## Finding the biaxial strain in the (001) plane that gives Si7Ge (P-4m2) its wanted maximum zone-centre phonon frequency without LO shift

Calculations with PBE in GPAW tell us at which biaxial strain in the (001) plane the maximum zone-centre phonon frequency without LO shift of Si7Ge (P-4m2) equals 508 cm⁻¹ within 1 cm⁻¹. Only the settings -3, -2, -1 and 0 % are available for a run, and the search stays within them.

Starting at −3 %, we find 516 cm⁻¹.

The search starts at the end of the available range, but the value there is too high. As a result, every remaining candidate lies on one side, and −1 % comes next. It yields 500 cm⁻¹.

A linear estimate from the last two runs puts the target near −2.0 %. We run the nearest available setting, −2 %, and obtain 508 cm⁻¹.

With this value inside the tolerance, no further run is needed.